At which biaxial strain in the (100) plane does the mean nearest-neighbour distance of Zn3P2 (P4_2/nmc) reach 2.354 Å, within 0.001 Å? PBEsol calculations in VASP answer this. The set of possible settings consists of -2, -1, 0, +1 and +2 % and nothing in between.

The first run, at -1 %, gives 2.334 Å. We know that stretching a crystal usually moves its atoms apart. With the current value too low, this points to 0 %, which yields 2.343 Å. The last two runs, joined by a straight line, reach the target near +1.2 %. The run at +1 %, the nearest setting, returns 2.348 Å. Through the last two results, a straight line hits the target near +2.2 %. At +2 %, the nearest setting we can use, we get 2.354 Å. The result meets the target 2.354 Å within the tolerance, and we stop here after four runs.